Search among crystals of space group I4/mmm that contain oxygen for a target mean nearest-neighbour distance

To find which of 11 crystals of space group I4/mmm that contain oxygen reaches a mean nearest-neighbour distance of 2.031 Å within 0.010 Å, the mean nearest-neighbour distance is calculated for one candidate after another with AM05 in SIESTA.

The following table gives the known mean atomic mass of every candidate.

```
candidate   mean atomic mass (u)
Ba3Pb2O7                    78.2
Bi2SeO2                    105.8
SrLi2Ta2O7                  47.9
Ba3Sn2O7                    63.5
CsLi2CuO2                   40.4
Na2NiO2                     27.3
Sr2AgO4                     49.6
Ga2SeO2                     50.1
Sr2WO4                      60.4
SrLi2Nb2O7                  33.3
Sc2SeO2                     40.2
```

Among crystals of space group I4/mmm that contain oxygen, a higher mean atomic mass mostly goes with a larger mean nearest-neighbour distance, according to earlier results. The search uses this.

The first candidate is Na2NiO2, with a calculated mean nearest-neighbour distance of 1.954 Å.

Since the value is below the target, a candidate with a higher mean atomic mass follows: Sc2SeO2, at 40.2 u. Result: 2.274 Å.

A linear estimate from the last two results gives a mean atomic mass of about 30.4 u. The closest remaining candidate is SrLi2Nb2O7 (33.3 u), which yields 2.036 Å.

This is the crystal that was looked for, after three runs.